For BiSCl (Pnma), I'm looking for the biaxial strain in the (001) plane that gives a mean nearest-neighbour distance of 2.7393 Å ± 0.0007 Å, using SevenNet-0+D3(BJ) in SevenNet. Calculations were possible at -1, -0.5, 0, +0.5 and +1 %, and at no other settings.

Starting point +0.5 %, result 2.7323 Å.

The value is below the target, but one run says nothing about the slope. A second run at 0 % gives 2.7362 Å.

A linear estimate gives about -0.40 %. The closest available setting is -0.5 %, with 2.7393 Å.

That is within the tolerance, so the search stops here.